**Strain along [1-100] under uniaxial stress required for a target transverse strain in BN (wurtzite)**

For BN (wurtzite), the strain along [1-100] under uniaxial stress giving a transverse strain of -0.25 %, within 0.03 %, was sought. The runs used GFN1-xTB in tblite. Runs were available for -2.4, -1.2, +1.2 and +2.4 %, and only for these.

A first run was made at +1.2 %. It gave -0.14 %. The result up to this point was too high, and a crystal that is stretched in one direction usually shrinks across it. The search accordingly moved to +2.4 %, where the value was -0.27 %. With this the target of -0.25 % was met within the tolerance, and the search stopped.